Goal: a bulk modulus of 34.2 GPa (tolerance 3.0 GPa) among 12 crystals that contain tungsten. Method: rVV10 in the unnamed plane-wave code, one candidate per run.

The formation energy of each candidate is known from earlier calculations and is listed below.

\begin{tabular}{lr}
\hline
candidate & formation energy (eV/atom) \\
\hline
NbWSe4 (P-6m2) & -0.6170 \\
W3MoS8 (P-6m2) & -0.9176 \\
W4Te5S3 (P3m1) & -0.2576 \\
WTe2 (Pa-3) & 0.4704 \\
WMoSe2S2 (P3m1) & -0.7182 \\
NbWS4 (P-6m2) & -1.0184 \\
ZnWO4 (P2/c) & -2.1238 \\
WO2 (R3m) & -2.0214 \\
NbWTe4 (P-6m2) & -0.1632 \\
W3Te5Se (Cm) & -0.0414 \\
WMoSe4 (P-6m2) & -0.5269 \\
WSe3 (Cmcm) & 0.0666 \\
\hline
\end{tabular}

Earlier results for crystals that contain tungsten show that those with a higher formation energy mostly have a lower bulk modulus. I use this to guide the choice. I began with W3MoS8, whose bulk modulus I calculated as 59.4 GPa. Since the value exceeds the target, I took W4Te5S3, whose formation energy is higher at −0.2576 eV/atom. The result was 48.5 GPa. The result is above the target. Next came WSe3, with a higher formation energy of 0.0666 eV/atom, which gave 34.5 GPa. That matches the target of 34.2 GPa within the tolerance, so this is the crystal I was after.